Our goal is a band gap of 3.0 eV, within 0.1 eV, among 11 crystals of space group R-3. We compute the band gap of one candidate after another with optB88-vdW in CP2K. Earlier calculations give the mean nearest-neighbour distance of each candidate:

```
candidate  mean nearest-neighbour distance (Å)
TiZnO3                                   1.914
ZrHf2S6                                  2.553
TiZnF6                                   1.909
ZnSnO3                                   2.051
HfSnO3                                   2.100
LiNbO3                                   1.949
MoTe3O12                                 1.969
Sr2TaBiO6                                2.132
ZnGeO3                                   1.924
ZnPbO3                                   2.088
CaSnB2O6                                 1.557
```

Earlier results on crystals of space group R-3 point to a trend: where the mean nearest-neighbour distance is larger, the band gap is mostly smaller. This trend guides the choice.

1. For HfSnO3, our first candidate, the band gap is 2.5 eV.
2. That is too low, so we turn to a crystal with a smaller mean nearest-neighbour distance: ZnSnO3, with 2.051 Å. It gives 1.2 eV.
3. The result for ZnSnO3 moves away from the target, against the rule of thumb, so the mean nearest-neighbour distance does not decide everything. We need a higher value, so we choose CaSnB2O6, with a smaller mean nearest-neighbour distance of 1.557 Å. Its result is 3.7 eV.
4. Since the value lies above the target, we move to a larger mean nearest-neighbour distance and take TiZnO3, at 1.914 Å. It yields 3.0 eV.

This crystal meets the requirement, and we end the search.